Finding the strain along [100] under uniaxial stress that gives SiO2 (rutile) its desired basal-plane lattice thermal conductivity at 300 K

Calculations with PET-OMAD-S+D3(BJ), performed in UPET 0.3.1, are used to locate the strain along [100] under uniaxial stress at which SiO2 (rutile) has a basal-plane lattice thermal conductivity at 300 K of 85.72 W/(m K), within 0.60 W/(m K). Calculations are available only at the following settings: -3, -2, -1 and 0 %.

An initial run is made at 0 %, and it gives 74.83 W/(m K). The search began at the very edge of the available settings, and that first result fell short. The next step was therefore -1 %, and it produced 79.95 W/(m K). On a linear estimate from the last two runs, the target lies near -2.1 %. The nearest setting on offer is -2 %, with a result of 84.01 W/(m K).

Since the value is approaching the target but has not reached it, the following run is at -3 %. It returns 86.03 W/(m K). With this result inside the tolerance, the search is complete after four runs. Interpolation suggests that the precise value of 85.72 W/(m K) lies at around -2.85 %.